Our aim is a mean nearest-neighbour distance of 1.937 Å for Al3Ga2InN6 (Cm), within 0.001 Å. The setting to vary is the strain along [100] under uniaxial stress, and each run is a MACE-MPA-0 calculation in MACE 0.3.16. Runs can be done at -1.5, 0, +1.5 and +3 %, but not at any setting in between or beyond.

A first calculation at 0 % yields 1.932 Å. The value we have is too low, and we know that stretching a crystal usually moves its atoms apart. That points us to +3 %. This run gives 1.941 Å. Drawing a straight line through the last two points puts the target near +1.7 %, so we run at +1.5 %, the closest setting available, and get 1.937 Å. That is close enough to the target of 1.937 Å, so the search ends after three runs.